### Finding a crystal with a wanted band gap among crystals of four elements

In this example, the question is which of 11 crystals of four elements has a band gap of 1.50 eV, within 0.10 eV. We calculate the band gap for one candidate at a time, using PBE in VASP 6.6.1. Earlier calculations give the formation energy of each candidate, listed in the table below.

| candidate | structure | formation energy (eV/atom) |
|---|---|---|
| La2LuAlO6 | R-3 | -3.403 |
| Mg2SiSnN4 | I-4 | -0.729 |
| MoGeH2O6 | R-3 | -1.240 |
| Zn2Sn2TeSe3 | Pmmm | -0.284 |
| InAgAuPd | P3m1 | -0.103 |
| Sr3CaNb2O9 | P-3m1 | -2.946 |
| ScAlGaN3 | Cmmm | -0.925 |
| MnFe4Co2Pt | P4/mmm | -0.006 |
| Sr3VMoO7 | I4mm | -2.632 |
| MgCu2GeTe4 | I-4 | -0.268 |
| Sr6BiPN2 | Fm-3m | -0.820 |

Here a trend helps: among crystals of four elements, a higher formation energy mostly goes with a smaller band gap, according to earlier results. This guides which candidate to try next.

Starting with MgCu2GeTe4, the calculation yields 0.00 eV. Because the result is too low, we choose MoGeH2O6, whose formation energy of -1.240 eV/atom is lower. Its result is 1.52 eV. That value is close enough to the target of 1.50 eV, and this crystal is the one the search was after. It took two runs.